This search goes through 11 crystals that contain zinc to find a band gap of 5.3 eV, within 0.1 eV. We calculate the band gap with evGW@r2SCAN in VASP for one crystal at a time. We use crystal structures that HSE06 relaxed beforehand.

Each candidate comes with a known mean atomic mass, as listed below:

```
candidate,mean atomic mass (u)
ZnS (P6_3mc),48.7
ZnS (wurtzite),48.7
Mg3ZnS4 (P-43m),33.3
Mg3ZnSe2S2 (Cmm2),45.0
Mg3ZnSe4 (P-43m),56.8
ZnSnAsP (I2_12_12_1),72.5
Mg3ZnSe2S2 (Pm),45.0
ZnGeAs2 (I-42d),72.0
ZnSnAs2 (I-42d),83.5
ZnS (zinc blende),48.7
Ba3ZnP2O (P4/mmm),79.3
```

Earlier results for crystals that contain zinc guide the search. In these crystals, the band gap is mostly smaller when the mean atomic mass is higher. The first candidate, ZnSnAs2, gives 0.7 eV. Since the value is too low, we choose Mg3ZnS4, with a lower mean atomic mass of 33.3 u. The calculation gives 5.2 eV. The crystal thus fulfils the condition, and the search ends after two runs.